Finding the thickness of a hydrogen-capped film with (10-10) faces that gives SiC (wurtzite) a set ionisation energy

Using LDA in GPAW, we searched for the thickness of a hydrogen-capped film with (10-10) faces giving an ionisation energy of 5.123 eV for SiC (wurtzite), to within 0.009 eV. Before these calculations, the crystal structures were relaxed with PBE. The available runs covered 5.4, 10.7, 16.1 and 21.4 Å and no other settings.

At 21.4 Å, the first result was 4.943 eV. With the first run at one end of the range and its value too low, the remaining settings all lay on one side. We ran 10.7 Å next and obtained 4.986 eV. The direction was right but the step too small, so we tried 5.4 Å. This gave 5.119 eV. This was within the tolerance, and the search ended after three runs.

The following table records each run in the sequence in which it was performed.

```
thickness (Å)  ionisation energy (eV)
21.4                            4.943
10.7                            4.986
5.4                             5.119
```